### Matching a target volume per atom among crystals that contain sulfur

Among 14 crystals that contain sulfur, a crystal with a volume per atom of 17.4 Å³, within 0.7 Å³, was sought. Candidates were calculated one after another with PBEsol in the unnamed code.

The mean atomic mass was already known for every candidate, as listed below.

| candidate | structure | mean atomic mass (u) |
|---|---|---|
| In2SeS | Pmn2_1 | 85.17 |
| Sr3SiS | P3m1 | 64.60 |
| Mg2InAgS4 | I-42m | 49.94 |
| Li8SeS3O16 | P1 | 17.38 |
| In4TeS3 | Pm | 85.38 |
| LaLuS3 | Pnma | 82.01 |
| Sn5PbS6 | C2/m | 82.76 |
| ZnHgSeS | R3m | 94.25 |
| LiAlS2 | P6_3/mmc | 24.51 |
| Zn2Pb2TeSe2S | P3m1 | 107.85 |
| Li2SO4 | P2_1/c | 15.71 |
| ZnCd4TeS4 | I-4m2 | 77.09 |
| Zn4Se3S | R3m | 66.31 |
| TiSF2 | P4/mmm | 29.48 |

Among crystals that contain sulfur, a higher mean atomic mass had mostly gone with a larger volume per atom in earlier results, and the candidates were chosen accordingly.

The first candidate was Li8SeS3O16, with a volume per atom of 12.1 Å³. The value lay below the target. Mg2InAgS4, with a higher mean atomic mass of 49.94 u, was calculated next and gave 23.2 Å³. A linear estimate through the last two results suggested a mean atomic mass near 32.93 u. The nearest remaining candidate, TiSF2 at 29.48 u, yielded 17.3 Å³. This crystal met the tolerance, and the search stopped after three runs.